To find the biaxial strain in the (11-20) plane at which Ir (hcp) has a minimum optical phonon frequency of 116.4 cm⁻¹ (within 1.0 cm⁻¹), I did a series of r2SCAN runs with VASP 6.6.1. We can run at 0, +1.2, +2.4 and +3.6 %, but not at anything in between or beyond those.

I started at 0 %, which gave 123.7 cm⁻¹.
The first run used a setting at one end of the range, and its result was too high. That leaves only the settings on one side, so I tried +2.4 % next, which gave 107.5 cm⁻¹.
A straight line through the last two runs reaches the target at about +1.1 %. The nearest available setting is +1.2 %, which gave 116.0 cm⁻¹.
That falls within the tolerance, so no further runs were needed.